This example asks at which share of Sb replaced by As the formation energy of GaIn5Sb5P (Cm) equals -0.074 eV/atom, to within 0.007 eV/atom. We answer it by calculations in SIESTA with WC. Calculations are available only at the following settings: 0, 20, 60, 80 and 100 %.

The search begins at 80 %, where the result is -0.170 eV/atom. The value is too low. Since one run cannot tell us in which direction to move, we try a second setting, 100 %, and obtain -0.213 eV/atom. If we draw a straight line through the last two results, it meets the target near 35 %. We run at 20 %, the closest setting available, and obtain -0.097 eV/atom. From a straight line through the two most recent results, the target lies at about 4 %. So the next run is at 0 %, the nearest available setting. It gives -0.074 eV/atom. With this, the target of -0.074 eV/atom is met within the tolerance, and the search is complete.